## Biaxial strain in the (0001) plane and the minimum direct gap of Zr3Si3N8 (R3)

This section asks one question. What biaxial strain in the (0001) plane gives Zr3Si3N8 (R3) a minimum direct gap of 2.817 eV, within 0.010 eV? Runs with TPSS in Quantum ESPRESSO 7.5 settle it. The geometries come from an earlier relaxation with PBEsol. The calculations can be done at -4.5, -3, -1.5 and 0 % only.

At 0 %, the first run yields 2.591 eV. The search started from an extreme setting. That run gave a value that was too low. All remaining settings therefore lie on one side. The next choice was -1.5 %, which gave 2.660 eV. A straight line through the last two runs reaches the target at about -4.9 %. The nearest available setting is -4.5 %. It gives 2.821 eV. This matches the target within the tolerance, so the search ends after three runs.